We calculate the transverse speed of sound of 11 crystals that contain indium one after the other with PET-MAD-S 1.6 in UPET 0.3.1, until a value lies within 0.07 km/s of 3.15 km/s.

The mean atomic mass of each candidate, known beforehand, is listed here.

```
candidate            mean atomic mass (u)
Sc6GaInN8 (Fmm2)                    35.40
In4Sb2PN (R3m)                      93.47
In3SbAsP (Imm2)                     95.35
AlGa3In2P6 (Cm)                     54.30
In3AsPN (P3m1)                      77.39
Ga3InSb4 (P-4m2)                   101.38
Al2In8Sb3AsP6 (Pm)                  79.93
Al5Ga2InSb2As6 (Pm)                 67.64
InPd7 (Fm-3m)                      107.47
In6Sb3As2P (Cm)                    102.92
ZrHfIn2N4 (Imma)                    69.42
```

Among crystals that contain indium, a higher mean atomic mass has mostly gone with a lower transverse speed of sound in earlier results, and the search uses this as a guide.

Candidate 1, In3AsPN, yields 2.34 km/s.

The result falls short of the target. Moving to a lower mean atomic mass, we take AlGa3In2P6 (54.30 u), which gives 3.16 km/s.

The search therefore ends: this is the crystal sought.